Which of 12 crystals of two elements has a volume per atom of 14.7 Å³, within 0.9 Å³? The volume per atom is calculated for one candidate at a time with PBE in the unnamed code. The mean atomic mass of each candidate is already known:

| candidate | structure | mean atomic mass (u) |
|---|---|---|
| MgSb7 | F-43m | 109.6 |
| Rb4As | Pm-3m | 83.4 |
| Rh16H | P-6m2 | 96.9 |
| Al2Cu | P-62m | 39.2 |
| Sn5H | R-3m | 99.1 |
| Ti3W | Cu3Au type | 81.9 |
| AlNi | rock salt | 42.8 |
| Cd2P | antifluorite | 85.3 |
| CdS | I-43m | 72.2 |
| SiAs3 | Cu3Au type | 63.2 |
| SiN | rock salt | 21.0 |
| ZnS | rock salt | 48.7 |

In earlier results for crystals of two elements, those with a higher mean atomic mass mostly showed a larger volume per atom. Candidates are chosen with this in mind.

The first candidate, Sn5H, gives a volume per atom of 24.1 Å³. Too high, so the search turns to a lower mean atomic mass, choosing Cd2P (85.3 u), which gives 23.6 Å³. The value is too high. CdS is calculated next, because its mean atomic mass of 72.2 u is lower. The result is 33.0 Å³. Contrary to the rule of thumb, CdS departs further from the target, showing that mean atomic mass does not decide alone. To lower the result, AlNi, with a lower mean atomic mass of 42.8 u, is calculated next: 14.3 Å³. The search ends here, as this crystal fulfils the requirement.